Choosing the biaxial strain in the (0001) plane at which Ti2NbN3 (P-3m1) attains a required mean nearest-neighbour distance

For Ti2NbN3 (P-3m1), which biaxial strain in the (0001) plane gives a mean nearest-neighbour distance of 2.1353 Å, within 0.0009 Å? We answer this with calculations in GPAW 26.7.0, using PBE. Runs are possible at -1.5, -1, -0.5 and 0 % and at no other settings.

At -1 %, the starting point, the result is 2.1286 Å. The current value is too low. It is known that stretching a crystal usually moves its atoms apart, so the appropriate next step is -0.5 %, for which the value is 2.1326 Å. From the last two runs, a linear estimate places the target near -0.16 %. The run at 0 %, the nearest available, yields 2.1370 Å. No available setting meets the tolerance. The neighbouring settings -0.5 % and 0 % give results on either side of 2.1353 Å, and the closest is 0 %, at 2.1370 Å. Interpolating linearly between them, the target would be reached at roughly -0.19 %.